This search looked for the biaxial strain in the (001) plane that brought the density of TiNbCo4 (F-43m) to 8.428 g/cm³, with a tolerance of 0.009 g/cm³, using SevenNet-l3i5 in SevenNet 0.13.0. Calculations could be carried out only at -1.5, -0.75, 0, +0.75 and +1.5 %.

The search began at 0 %, which gave 8.334 g/cm³. Because stretching a crystal usually lowers its density, a result that was too low indicated which side to search next. The workflow ran -0.75 % and obtained 8.382 g/cm³. The last two runs, joined by a straight line, pointed to about -1.47 %. At -1.5 %, the closest available setting, the result was 8.430 g/cm³. This value was accepted as within the tolerance, which ended the search.

The complete set of runs, in the order they were submitted, is given in the table that follows.

| strain (%) | density (g/cm³) |
|---|---|
| 0 | 8.334 |
| -0.75 | 8.382 |
| -1.5 | 8.430 |